# Search over biaxial strain in the (100) plane for a target volume per atom of Hf2S3O (P2_1)

The question addressed was at what biaxial strain in the (100) plane the volume per atom of Hf2S3O (P2_1) would be 18.63 Å³, with a tolerance of 0.02 Å³. It was answered by a series of PET-MAD-S 1.6 calculations in UPET. Only the settings -2.4, -1.6, -0.8 and 0 % were accessible to the calculations.

Starting at 0 %, the calculation gave a value of 18.76 Å³. The current value was too high, and because stretching a crystal usually gives it more volume, the search turned to the side this implied. At -0.8 % the result was 18.62 Å³. As this was within the tolerance, the search stopped at that point. Exactly 18.63 Å³ would be reached, by interpolation between the runs, at about -0.743 %.